Using r2SCAN+rVV10 in VASP, I calculate the effective electron mass of one candidate at a time, looking among 10 crystals of space group Cc for a value of 0.507 mₑ within 0.020 mₑ. Structures had been relaxed with PBEsol prior to these runs. The table below lists the minimum direct gap of every candidate, taken from earlier calculations.

| candidate | minimum direct gap (eV) |
|---|---|
| ScBiO3 | 3.16 |
| Cu2GeS3 | 0.41 |
| Au2GeS3 | 0.37 |
| Ga2S3 | 2.34 |
| ScInO3 | 3.01 |
| In2S3 | 2.06 |
| Li2GeS3 | 3.01 |
| In2Ag2GeS6 | 1.20 |
| HfSiN2O | 3.99 |
| Ag2GeS3 | 0.67 |

For crystals of space group Cc, earlier results show minimum direct gap and effective electron mass mostly rising together: a larger minimum direct gap usually means a larger effective electron mass. I pick candidates accordingly.

First, In2Ag2GeS6: 0.234 mₑ. Below the target, so the next candidate should have a larger minimum direct gap. In2S3, at 2.06 eV, gives 0.220 mₑ. In2S3 moved the result further from the target, so the minimum direct gap alone is not a reliable guide. Since the value falls short, I move to a larger minimum direct gap and choose ScBiO3 (3.16 eV). The result is 0.507 mₑ. It matches the target of 0.507 mₑ, and I stop after three runs.